The question is at which pressure the lattice parameter c of AlTl3 (P-6m2) reaches 10.85 Å, within 0.01 Å. Calculations with PBE in SIESTA 5.4.2 answer it. Calculations are available only at 0, 0.5, 1 and 2 GPa, so the answer must be chosen from these settings.

In the first run, at 0 GPa, the value obtained is 11.05 Å. It is known that pressure usually shortens the lattice parameters. The present value is too high, so the search moves to 0.5 GPa and obtains 10.99 Å. The last two points, joined by a straight line, meet the target at roughly 1.67 GPa. The closest available setting is 2 GPa, with a result of 10.86 Å. The target of 10.85 Å is thereby reached within the tolerance, after three runs in total.